The task is to find a biaxial strain in the (100) plane for WP2 (Cmc2_1). At that biaxial strain in the (100) plane, the mean nearest-neighbour distance should be 2.3144 Å, within 0.0004 Å. Calculations with CHGNet 0.3.0 in the chgnet package answer this. The settings at which a calculation may be performed are restricted to -1, -0.5, 0, +0.5 and +1 %.

Start at +1 %. The result is 2.3180 Å.

So far the result was too high. It is known that stretching a crystal usually moves its atoms apart. That pointed to +0.5 % as the next setting. The run gave 2.3145 Å.

The target is met within the tolerance. That ends the search after two runs.